Target: a transverse speed of sound of 3.21 km/s, within 0.10 km/s, among 12 crystals of two elements. Each candidate is calculated in turn with LDA in CP2K.

Below are the candidates with their mean nearest-neighbour distance, obtained in earlier calculations.

| candidate | structure | mean nearest-neighbour distance (Å) |
|---|---|---|
| Bi3Sb | Pm | 2.9872 |
| CoGe | CsCl type | 2.4710 |
| ScN | P6_3/mmc | 2.1149 |
| SnSe | rock salt | 2.9443 |
| NiGe2 | fluorite | 2.4275 |
| Al3Cu | C2/m | 2.6225 |
| LaBi | rock salt | 3.2560 |
| CoSi2 | fluorite | 2.2835 |
| Ni3Si | Cu3Au type | 2.4236 |
| SiC7 | P-43m | 1.6133 |
| Fe3Ge2 | P-6m2 | 2.3248 |
| Rb2Te | antifluorite | 3.5983 |

Within crystals of two elements, the mean nearest-neighbour distance and the transverse speed of sound have tended to move in opposite directions: those with a larger mean nearest-neighbour distance mostly have a lower transverse speed of sound. This informs the choice. The first candidate is Rb2Te, and its transverse speed of sound comes out as 1.29 km/s. The value is below target. A smaller mean nearest-neighbour distance should help, so LaBi (mean nearest-neighbour distance 3.2560 Å) was run next and gives 1.95 km/s. On a linear estimate, the target corresponds to a mean nearest-neighbour distance of about 2.6025 Å. Running Al3Cu, the closest remaining candidate at 2.6225 Å, gives 3.12 km/s. Target of 3.21 km/s met. This crystal is the one the search was after.